Goal: a mean nearest-neighbour distance of 2.4431 Å for Si3Sn (R3m), within 0.0020 Å, by choice of strain along [0001] under uniaxial stress. The runs are done with PBE in GPAW 26.7.0. Only the settings -3, -1.5, 0, +1.5 and +3 % are available for runs.

The first run, at 0 %, gives 2.4322 Å. The value so far is too low. Since stretching a crystal usually moves its atoms apart, the next run uses +3 %. It gives 2.4558 Å. Fitting a straight line to the last two results puts the target near +1.4 %. The run at +1.5 %, the nearest setting, gives 2.4437 Å. The deviation from the target of 2.4431 Å is within the tolerance, so no further runs are needed.